## A target density among crystals of space group R-3m

The target is a density of 10.37 g/cm³, with a tolerance of 0.30 g/cm³. There are 9 crystals of space group R-3m to choose from. Each density comes from an LDA calculation in VASP 6.6.1.

The mean atomic masses of all candidates are known in advance. They are shown below.

```
candidate  mean atomic mass (u)
InP3                      51.94
Bi                       208.98
Si                        28.09
Y                         88.91
SrMg                      55.96
WCl2                      84.91
LiMg                      15.62
Na2BrCl                   40.33
CdAg                     110.14
```

Among crystals of space group R-3m, a higher mean atomic mass usually goes with a higher density. The search uses this to pick the next candidate.

1. The search starts with LiMg. The result is 1.32 g/cm³.
2. This is too low. So a crystal with a higher mean atomic mass is next: Bi, with 208.98 u. It gives 10.25 g/cm³.

This crystal is the one that was searched for.